# Looking for the strain along [010] under uniaxial stress that gives YScIn2N4 (Fmmm) the wanted band gap

This search looks for the strain along [010] under uniaxial stress that brings the band gap of YScIn2N4 (Fmmm) to 1.01 eV (tolerance 0.01 eV). Calculations use PBE in FLEUR. The available settings are limited to -1.5, 0, +1.5 and +3 %, and the answer must be sought among these.

Starting point 0 %, result 1.18 eV. Too high so far. To see which direction helps, a second run at -1.5 %: 1.26 eV.

From a straight line through the two latest results, the target should be near +3.2 %. At +3 %, the closest option, the result is 1.01 eV. Close enough to 1.01 eV, so we're done.